We searched for the biaxial strain in the (0001) plane that brings the volume per atom of Zr2HfN3 (P-3m1) to 11.2 Å³ within 0.1 Å³, using PBEsol in VASP 6.6.1. No setting other than -3, -2, -1 and 0 % can be run.

The first run, at 0 %, gives 11.6 Å³. So far the result is too high, and stretching a crystal usually gives it more volume. The search therefore moves to -1 %, with 11.5 Å³. The last step went the right way but not far enough, so the next run is at -2 %. It gives 11.4 Å³. Right direction, too short a step. Going on to -3 % gives 11.2 Å³. This lies close enough to the target of 11.2 Å³, and the search is complete after four runs.